## Which of the films with (010) faces that contain tin has the desired work function?

Calculations with PBE in the unnamed code are used to identify which of 12 films with (010) faces that contain tin reaches a work function of 4.11 eV, within 0.02 eV, by taking the candidates one at a time. The table below lists, for each candidate, the mean nearest-neighbour distance obtained in earlier calculations.

```
candidate	crystal structure	film	mean nearest-neighbour distance (Å)
CuSn4(010)	Ccce	18.1 Å	2.778
VSn2(010)	Fddd	7.1 Å	2.690
AuPtGe4Sn4(010)	–	12 Å, Ge at the surface	2.760
Si3Ge4SnPbC(010)	Cm	5.8 Å	2.297
AuPtSn8(010)	C222	17.6 Å	2.822
NiAuSn8(010)	C222	17.5 Å	2.736
Si3Ge4Sn2C(010)	Imm2	6.0 Å	2.372
InSn(010)	Cmme	9.3 Å	3.252
NbSn2(010)	Fddd	5.0 Å	2.772
InCu2Au2Sn3(010)	–	11 Å, In at the surface	2.672
Si2Ge3Sn2C(010)	Cm	3.9 Å	2.235
CuAuSn2(010)	Imm2	16.0 Å	2.672
```

For films with (010) faces that contain tin, earlier results suggest that the mean nearest-neighbour distance and the work function tend to move in opposite directions: a larger mean nearest-neighbour distance mostly comes with a smaller work function. This guides the choice of candidates.

The first candidate is CuAuSn2(010), and its work function comes out as 4.42 eV.

Since the value lies above the target, we turn to a crystal with a larger mean nearest-neighbour distance, namely AuPtSn8(010) with 2.822 Å, and obtain 4.02 eV.

A linear estimate from the last two results places the target at a mean nearest-neighbour distance of roughly 2.788 Å. Among those left, CuSn4(010), with 2.778 Å, is nearest, and its result is 4.00 eV.

The calculation for CuSn4(010) goes against the rule of thumb, since the result moved away from the target. Other factors besides the mean nearest-neighbour distance matter, but we continue the search. Being below the target, the result points toward a smaller mean nearest-neighbour distance, so we calculate VSn2(010) (2.690 Å) and find 4.11 eV.

Because this result meets the target of 4.11 eV within the tolerance, this crystal is the one the search was after.